Tuning the transverse strain of Lu2S3 (Pnma) by strain along [001] under uniaxial stress

We seek the strain along [001] under uniaxial stress at which Lu2S3 (Pnma) has a transverse strain of −0.6 %, to within 0.1 %. The transverse strain is calculated with r2SCAN using VASP 6.6.1. Consider only -2, -1, +1 and +2 %, since runs at any other setting are not possible here.

A first calculation at −1 % gives 0.3 %. With the value too high, the next setting is chosen on the side indicated by the fact that a crystal that is stretched in one direction usually shrinks across it. This is +1 %, and the result is −0.3 %. From the last two runs, a linear estimate gives +2.0 %. The run at the nearest setting, +2 %, yields −0.6 %. This meets the target of −0.6 % within the tolerance. The search ends after three runs.